Goal: find the isotropic strain at which the minimum direct gap of BaAg2GeS4 (I-42m) reaches 0.94 eV, within 0.01 eV. Calculations with PBEsol in the unnamed code answer this. We can run at -3, -2.25, -1.5, -0.75 and 0 %, nothing in between.

The first run, at -0.75 %, gives 0.90 eV. This falls short, and the right direction is not yet known. A second run at -1.5 % gives 0.85 eV. A linear estimate from the last two runs points to about -0.15 %. The closest available setting, 0 %, gives 0.94 eV. The search ends with this run, as the result lies within the tolerance.

Table of these runs, chronological:

| strain (%) | minimum direct gap (eV) |
|---|---|
| -0.75 | 0.90 |
| -1.5 | 0.85 |
| 0 | 0.94 |